The aim is to find the biaxial strain in the (001) plane at which MgZnSn4O10 (Amm2) reaches a mean nearest-neighbour distance of 2.003 Å, to within 0.001 Å. We use rigid-ion Morse calculations, run in LAMMPS. Calculations are only available at the following settings: -2, -1, 0, +1 and +2 %.

We start at +1 %, which gives 1.998 Å.

With the value too low at this point, the physics helps: stretching a crystal usually moves its atoms apart. Following that, the next setting is +2 %, which gave 2.003 Å.

This is close enough to the target of 2.003 Å, and the search ends after two runs.